# Tuning the volume per atom of K2Sr8Si3S5 (Fmm2) by pressure

For K2Sr8Si3S5 (Fmm2), the question is which pressure gives a volume per atom of 29.254 Å³, with a tolerance of 0.080 Å³. The runs use SevenNet-l3i5 in SevenNet. Calculations are available only at 0, 0.5, 1 and 1.5 GPa.

The first run, at 0 GPa, gives 29.784 Å³. So far the value is too high. It is known that pressure lowers the volume per atom, and this points to 1 GPa as the next setting. The calculation there gives 28.761 Å³. By a linear estimate from the last two runs, the target lies at about 0.52 GPa. The closest setting that can be used is 0.5 GPa, and it gives 29.261 Å³. The result is within the tolerance, and with that the search is complete after three runs.

The runs are listed here in the order in which they were made.

```
pressure (GPa)  volume per atom (Å³)
0                             29.784
1                             28.761
0.5                           29.261
```